At what thickness of a film with (10-10) faces does the electron affinity of ZnO (wurtzite) reach 4.989 eV, to within 0.020 eV? We answer this with calculations using PBE in VASP. Runs are available at 5.7, 8.5, 11.4 and 14.2 Å only, so the answer must be sought among these settings.

The first run, at 5.7 Å, gives 4.534 eV.

With the first run made at a limit of the range and its value too low, settings on only one side are left for consideration. 8.5 Å is selected next. The result is 4.785 eV.

Since the last step helped without reaching the target, we carry on to 11.4 Å and find 4.906 eV.

We moved in the right direction but fell short, and the next run is therefore at 14.2 Å. It yields 4.986 eV.

We are within the tolerance, so the search is complete.